There are 12 films that contain cobalt to choose from. We want one whose net spin moment per atom is 1.548 μB, within 0.070 μB, and we calculate one candidate at a time with PBEsol in GPAW 26.7.0.

Earlier calculations give the mean nearest-neighbour distance of each candidate. The table below lists these values.

| candidate | crystal structure | film | mean nearest-neighbour distance (Å) |
|---|---|---|---|
| VAlFeCo(110) | F-43m | 8.0 Å | 2.36 |
| CoSi(110) | CsCl type | 7.8 Å | 2.33 |
| Fe2CoRh(110) | P4/mmm | 6.1 Å | 2.44 |
| Fe3Co5Ru2(010) | – | 10 Å, Ru at the surface | 2.40 |
| BeCoNiGe(110) | F-43m | 7.7 Å | 2.30 |
| CoNi(0001) | – | 8 Å, Ni at the surface | 2.42 |
| CoAg(11-20) | R-3m | 4.0 Å | 2.47 |
| GaFe2Co3(110) | P4/mmm | 8.0 Å | 2.38 |
| AlCoRu(001) | Cmcm | 8.5 Å | 2.42 |
| CrAlCo2(110) | Heusler | 4.0 Å | 2.28 |
| Co2C(001) | Pnnm | 5.7 Å | 1.84 |
| CoNiCu(100) | Imm2 | 4.9 Å | 2.36 |

Among films that contain cobalt, a larger mean nearest-neighbour distance has mostly gone with a larger net spin moment per atom in earlier results. This helps us decide which candidate to try.

First in line is Fe2CoRh(110). The calculated net spin moment per atom is 2.160 μB.

We are above the target, so the next crystal should have a smaller mean nearest-neighbour distance. BeCoNiGe(110) fits, with 2.30 Å, and gives 0.000 μB.

A straight line through the last two results puts the target at a mean nearest-neighbour distance of about 2.40 Å. Of the crystals left, Fe3Co5Ru2(010) comes nearest, with 2.40 Å. It gives 1.828 μB.

Following the straight line through the last two results leads to a mean nearest-neighbour distance near 2.38 Å. The best match left is GaFe2Co3(110), at 2.38 Å. Its value is 1.588 μB.

This crystal meets the target of 1.548 μB. The search took four runs.